To find which of 8 crystals of space group P-4m2 has an elastic constant C13 within 0.60 GPa of 37.08 GPa, I calculated the candidates in turn with Stillinger-Weber, using LAMMPS. Here is the mean nearest-neighbour distance for each candidate, taken from earlier calculations:

```
candidate	mean nearest-neighbour distance (Å)
CdZnS2	2.4021
Hg2TeSe	2.6857
Cd2TeS	2.6204
Hg6Te5S	2.7379
Hg2SeS	2.5663
ZnCd2HgTe4	2.7464
Zn2TeS	2.4557
Cd4TeS3	2.5706
```

I chose with one rule in mind: for crystals of space group P-4m2, earlier results show the mean nearest-neighbour distance and the elastic constant C13 mostly move in opposite directions, so a larger mean nearest-neighbour distance points to a lower elastic constant C13. First up was Cd4TeS3, at 38.81 GPa. The result exceeded the target, and a candidate with a larger mean nearest-neighbour distance was chosen, Cd2TeS at 2.6204 Å. This gave 36.77 GPa. That makes this the crystal I was after, matching 37.08 GPa closely enough.